Using PBEsol in GPAW, we will search for the biaxial strain in the (0001) plane at which the mean nearest-neighbour distance of MoN (P6_3/mmc) comes to 2.1612 Å, allowing a deviation of 0.0020 Å. In this tutorial, the only settings we can run are -2, -1, 0, +1 and +2 %.

The first calculation, at -2 %, gives 2.1295 Å. So far the value is too low. Since stretching a crystal usually moves its atoms apart, the next setting should lie on the side this points to, so we try -1 %. It gives 2.1367 Å. Next, we draw a straight line through the last two points. It meets the target near +2.4 %, so we run at +2 %, the closest setting, and get 2.1608 Å. Since this lies within the tolerance, no further runs are needed.

Below, each run from the steps above appears once, in the same order as in the text.

```
strain (%)  mean nearest-neighbour distance (Å)
-2                                       2.1295
-1                                       2.1367
2                                        2.1608
```